This section searches 12 crystals of space group P3m1 that contain sulfur for one with a minimum optical phonon frequency of 36.3 cm⁻¹, to within 0.9 cm⁻¹. Candidates are calculated one at a time with PBEsol+D3 in SIESTA. Earlier calculations provide the mean nearest-neighbour distance of each candidate, and the table below summarises them.

```
candidate   mean nearest-neighbour distance (Å)
In4TeSe2S                                  2.67
Cd4TeS3                                    2.52
Zn4TeS3                                    2.33
Ga2In2Se3S                                 2.54
CdHgSeS                                    2.53
MgCd3Se2S2                                 2.51
Al2CS                                      2.04
Mg4TeS3                                    2.48
Hg2SeS                                     2.58
MgZn3Se2S2                                 2.37
Ga4TeSe2S                                  2.46
Al4Se3S                                    2.42
```

Earlier results suggest a useful rule for crystals of space group P3m1 that contain sulfur: where the mean nearest-neighbour distance is larger, the minimum optical phonon frequency is mostly lower. The search followed this rule in choosing candidates.

1. As a starting point, Al4Se3S is calculated, giving a minimum optical phonon frequency of 25.5 cm⁻¹.
2. As this is below the target, the next candidate is MgZn3Se2S2, whose mean nearest-neighbour distance of 2.37 Å is smaller. Its calculation yields 36.8 cm⁻¹.

This value meets the target within the tolerance, so this crystal is the one being looked for.